**Finding the share of As replaced by P that gives CdAs2 (I4_122) a chosen band gap**

At which share of As replaced by P does the band gap of CdAs2 (I4_122) reach 0.769 eV, within 0.010 eV? r2SCAN calculations in VASP 6.6.1 answer this. The set of possible settings consists of 0, 25, 50, 75 and 100 % and nothing in between.

At 100 %, the first calculation yields 0.978 eV. The run at the extreme setting returns a value above the target. This leaves settings on one side only, and the next candidate there is 50 %. It yields 0.816 eV. Through the last two results, a straight line hits the target near 35 %. At 25 %, the nearest setting we can use, we get 0.741 eV. The search ends without a match. Settings 25 % and 50 % lie next to each other and enclose the target 0.769 eV, yet both miss the tolerance. We report 25 % as the closest, at 0.741 eV, and estimate by linear interpolation that the target corresponds to about 34 %.